The question is which of 9 crystals of space group Cm that contain sulfur has a transverse speed of sound of 1.92 km/s, within 0.04 km/s. To answer it, the transverse speed of sound is calculated with PET-MAD-S 1.6 in UPET, one candidate after the other. For every candidate, the mean atomic mass is known in advance and given below.

| candidate | mean atomic mass (u) |
|---|---|
| Zn10TeSe8S | 72.3 |
| Sn4TeSe2S5 | 76.7 |
| Mg4TeS3 | 40.1 |
| VGaSb4S10 | 58.0 |
| Zn3Cd5Te2Se2S4 | 81.2 |
| Cd10TeSe8S | 95.8 |
| Zn3CdSeS3 | 60.5 |
| Hg10TeSe8S | 139.9 |
| CdHg4Te4S | 145.7 |

For crystals of space group Cm that contain sulfur, earlier results suggest that the mean atomic mass and the transverse speed of sound tend to move in opposite directions. Candidates with a higher mean atomic mass are therefore expected to have a lower transverse speed of sound.

1. We start with Sn4TeSe2S5, which gives 2.17 km/s.
2. This is too high, so a crystal with a higher mean atomic mass is tried next: Cd10TeSe8S, whose mean atomic mass is 95.8 u. It gives 1.66 km/s.
3. A linear estimate based on the last two results points to a mean atomic mass of about 86.1 u, and Zn3Cd5Te2Se2S4, the nearest remaining candidate at 81.2 u, yields 1.92 km/s.

This crystal meets the target within the tolerance, which ends the search after three runs.